### Searching crystals of space group R-3m that contain platinum for a wanted bulk modulus

The task is to find, among 8 crystals of space group R-3m that contain platinum, a crystal whose bulk modulus is 193 GPa to within 5 GPa. The bulk modulus is computed with SevenNet-0 in SevenNet, one crystal after another. From earlier calculations we have the following values of formation energy for the candidates.

```
candidate   formation energy (eV/atom)
MgPtO2                          −1.412
FeNi2Pt                          0.051
Al4AgPtRu2                      −0.616
Sr2Pt3O8                        −1.335
Ba2Pt3O8                        −1.252
Nb7Pt6                          −0.445
Fe2NiPt                          0.036
Ni4PtSi10                       −0.391
```

In earlier work on crystals of space group R-3m that contain platinum, crystals with a higher formation energy mostly had a higher bulk modulus. We rely on this trend, within crystals of space group R-3m that contain platinum, to pick the next candidate.

The first candidate is Ba2Pt3O8, and its bulk modulus comes out as 93 GPa.

As the value falls short of the target, the next candidate is chosen with a higher formation energy. This is FeNi2Pt (0.051 eV/atom), which yields 236 GPa.

A straight line through the last two results puts the target at a formation energy of about −0.341 eV/atom. Of the crystals left, Ni4PtSi10 comes nearest (−0.391 eV/atom), and it gives 153 GPa.

The result is below target, so Fe2NiPt, with a higher formation energy of 0.036 eV/atom, is next. It gives 194 GPa.

So this is the crystal we were looking for.